### Mean nearest-neighbour distance of HfTi2VO8 (Pmmm) as a function of strain along [001] under uniaxial stress

Problem: find the strain along [001] under uniaxial stress at which the mean nearest-neighbour distance of HfTi2VO8 (Pmmm) reaches 1.9430 Å within 0.0009 Å. The mean nearest-neighbour distance is calculated with PBEsol in VASP 6.6.1. Runs can be performed at -3, -2, -1 and 0 %, and at no other setting.

At 0 % the calculation yields 1.9537 Å. The setting -1 % is chosen next, since the value so far is too high and stretching a crystal usually moves its atoms apart. The calculation at -1 % gives 1.9494 Å. The previous step did not go far enough, so the setting is moved on in the same direction, to -3 %. This gives 1.9348 Å. A straight line through the last two runs reaches the target at about -1.9 %. The nearest available setting is -2 %, which gives 1.9424 Å. The deviation from 1.9430 Å is within the tolerance. The search is complete after four runs.